### Matching a required density within a set of crystals of two elements

From 13 crystals of two elements, a crystal is to be identified whose density is 4.1 g/cm³, within 0.5 g/cm³. The density is obtained one candidate at a time from PBEsol calculations in VASP. Already known for all candidates is the mean atomic mass, listed in the table below.

```
candidate,structure,mean atomic mass (u)
AuRh,P4/nmm,149.94
Co3Pt2,P-3m1,113.39
Ag3Sn,P6_3/mmc,110.58
NbN,P6_3/mmc,53.46
SiO2,P6_222,20.03
ZrGe,Cmcm,81.93
Fe2Si3,P-4c2,39.19
SiGe2,Imma,57.78
In5Ag9,P3m1,110.35
CuSe2,Pnnm,73.83
NbAu7,Im-3m,183.96
NbOs2,cubic Laves,157.79
In3Ni,P6_3/mmc,100.79
```

Earlier results for crystals of two elements show that those with a higher mean atomic mass mostly have a higher density. This guides the choice of candidates.

For ZrGe, the first candidate, the calculation gives 6.5 g/cm³. As the value exceeds the target, the next candidate should have a lower mean atomic mass. This is SiGe2, at 57.78 u, which gives 4.4 g/cm³. This crystal therefore satisfies the condition, and the search ends after two runs.